The task is to find the share of Al replaced by Ga at which Al4CO4 (Cmc2_1) has a density of 3.775 g/cm³, within 0.100 g/cm³. The runs use PBEsol in SIESTA 5.4.2. The calculations can be done at 0, 37.5, 50, 87.5 and 100 % and at no other setting.

A first calculation at 0 % yields 2.686 g/cm³.

A value that is too low at an end setting leaves one direction open. The search takes that direction. 50 % gives 3.768 g/cm³.

This lies within the tolerance. The search ends.